Finding the biaxial strain in the (001) plane that gives Ga5InN6 (Cm) a chosen minimum direct gap

We seek the biaxial strain in the (001) plane at which Ga5InN6 (Cm) has a minimum direct gap of 1.044 eV, to within 0.010 eV, and we use PBE in CP2K to find it. We can run the calculation only at -2, -1, 0, +1 and +2 %.

A first calculation at 0 % returns 1.084 eV. The result lies above the target. Since a single run does not show the direction, we try +2 % next and obtain 0.934 eV. Drawing a straight line through the last two results, we expect the target at about +0.5 %. The nearest setting we can use is +1 %, which yields 1.037 eV. Here the result reaches the target of 1.044 eV within the tolerance, and the search ends.